**Control of the band gap of SiC (P6_3mc) by the shear strain between [1-100] and [0001]**

Which shear strain between [1-100] and [0001] gives SiC (P6_3mc) a band gap of 2.07 eV, within 0.01 eV? Runs with LDA in GPAW settle the question. Relaxation of the crystal structures was done first, with HSE06. Calculations are available only at the following settings: 0, +1.2, +2.4 and +3.6 %.

At +1.2 %, the first run yields 2.14 eV. The result lies above the target, and one run cannot show which way to move. The run at +2.4 % gives 2.07 eV. The value falls inside the tolerance around the target, 2.07 eV, and the search ends.